We look for a crystal with a maximum zone-centre phonon frequency without LO shift of 224.72 cm⁻¹ within 20.00 cm⁻¹ among 14 crystals of space group P4/mmm. Each candidate gets its own PBE calculation in SIESTA.

For each candidate, the mean atomic mass is already known:

| candidate | mean atomic mass (u) |
|---|---|
| K5ICl4 | 46.42 |
| Rb5ICl4 | 69.60 |
| K2CdHgCl6 | 60.39 |
| ZrGeN2 | 47.97 |
| InNi6As | 67.74 |
| Ga2CuPt | 99.52 |
| Cs5ICl4 | 93.33 |
| Na4Mg2CS2 | 24.08 |
| NaP | 26.98 |
| Ga2PdPt | 110.24 |
| NiW | 121.27 |
| BaTi2SnO6 | 44.78 |
| NbCo2Cu | 68.58 |
| HfWO4 | 71.05 |

For crystals of space group P4/mmm, earlier results link a higher mean atomic mass mostly to a lower maximum zone-centre phonon frequency without LO shift. We pick candidates with this in mind.

We start with BaTi2SnO6, which gives 670.62 cm⁻¹. The value lies above the target, so the next candidate has a higher mean atomic mass: NiW at 121.27 u, giving 228.66 cm⁻¹. This meets the target 224.72 cm⁻¹, so this crystal is the one we look for. The search ends after two runs.